# A target mean nearest-neighbour distance among crystals that contain copper

The target is a mean nearest-neighbour distance of 1.949 Å, with a tolerance of 0.020 Å. There are 13 crystals that contain copper to choose from. Each mean nearest-neighbour distance comes from a MACE-MPA-0 calculation in MACE 0.3.16.

Below is the mean atomic mass of each candidate, known before the search.

```
candidate	structure	mean atomic mass (u)
SrCu2O3	Cmmm	43.8
CoCu3	Imm2	62.4
Sr2CuTeO6	Fm-3m	46.2
Al3CoCu3	R3m	47.2
Cu5Pt	P2/m	85.5
Ni2CuO3	I4/mmm	38.2
Cu2HgSiSe4	I-42m	84.0
CoNi2Cu	P2/m	60.0
Zn2Cu4GeSnSe8	Amm2	75.5
AlGaCuO4	R3m	32.0
Ti2NiCu3W2	I4mm	89.1
CoCuRePb	F-43m	129.0
CuSiAsS	R3m	49.7
```

For crystals that contain copper, earlier data link mean atomic mass and mean nearest-neighbour distance. A higher mean atomic mass mostly comes with a larger mean nearest-neighbour distance. The search follows this link.

First, CoCu3 is calculated. It gives 2.497 Å.

The result is above the target. The next candidate should have a lower mean atomic mass. That is AlGaCuO4, at 32.0 u, which gives 1.938 Å.

This crystal meets the target. No further candidates were checked.